**Screening crystals of space group C2/m by formation energy**

The question is which of 9 crystals of space group C2/m comes within 0.040 eV/atom of a formation energy of -1.012 eV/atom. Calculations with PBEsol in VASP check one candidate at a time.

The mean atomic mass of every candidate is already known:

| candidate | mean atomic mass (u) |
|---|---|
| W5Te8 | 149 |
| Ni7Pd | 65 |
| Nb5Te2S2 | 87 |
| Zr2Hf2CuAu | 133 |
| Co5Cu | 60 |
| TiNb2VS8 | 45 |
| LiInS | 51 |
| AlIn2Cu3O6 | 45 |
| HfTa3C2 | 124 |

For crystals of space group C2/m, earlier results link a higher mean atomic mass to a higher formation energy in most cases. The search uses this to pick candidates.

1. The search begins with Zr2Hf2CuAu, whose formation energy is -0.287 eV/atom.
2. That is too high, so the next candidate has a lower mean atomic mass: Nb5Te2S2, at 87 u. It gives -0.734 eV/atom.
3. A linear estimate points to a mean atomic mass of roughly 58 u. The closest remaining candidate is Co5Cu, with 60 u. It yields 0.067 eV/atom.
4. Contrary to the guide, the result for Co5Cu drifts from the target. The mean atomic mass is only part of the picture. Since the value is too high, we choose TiNb2VS8, whose mean atomic mass is lower at 45 u. Its result is -1.000 eV/atom.

This is the crystal sought. The search takes four runs in all.